The aim was a lattice parameter a of 5.01 Å for VAlBi (P3_112), within 0.01 Å, by adjusting the share of Bi replaced by Sb. All runs were PET-OMat-S calculations in UPET 0.3.1. I should mention that I'm limited to 0, 33.3, 66.7 and 100 %, and runs at any other setting aren't possible.

To begin with I did a run at 0 % and got 5.21 Å.

The first run used a setting at one end of the range, and its result was too high. That leaves only the settings on one side, so I tried 66.7 % next, which gave 5.06 Å.

Fitting a straight line to the last two runs points to about 89 %. The run at 100 %, as close to that as the settings allow, gave 5.01 Å.

That falls within the tolerance, so no further runs were needed.